A wanted band gap among crystals of space group C2 that contain selenium: search notes

Aim: find which of 11 crystals of space group C2 that contain selenium reaches a band gap of 0.9 eV, give or take 0.1 eV. Method PBE, program GPAW 26.7.0, one crystal at a time. Before these calculations I had relaxed all crystal structures with PBEsol.

The mean atomic mass of each candidate, known before the search:

```
candidate,mean atomic mass (u)
Al3InHg2Se8,87.8
ZrHfTeSeS2,90.1
Te11Se,123.5
ZrHfSe2S2,82.0
Zn2Al3InSe8,68.4
Zn2Cd2Te3Se,102.2
Sc2GeTe2Se2,82.2
Sc4Te3Se3,80.0
Mg2Cd2Te3Se,91.9
SiSnSe2S2,61.5
ZnGa2Te2Se2,88.3
```

Earlier results for crystals of space group C2 that contain selenium show that those with a higher mean atomic mass mostly have a smaller band gap. I use this to choose the next candidate. First candidate: Al3InHg2Se8. Its band gap comes out as 1.4 eV. Too high, so next a crystal with a higher mean atomic mass: Zn2Cd2Te3Se, at 102.2 u. It gives 0.9 eV. This is the crystal sought. Search finished after two runs.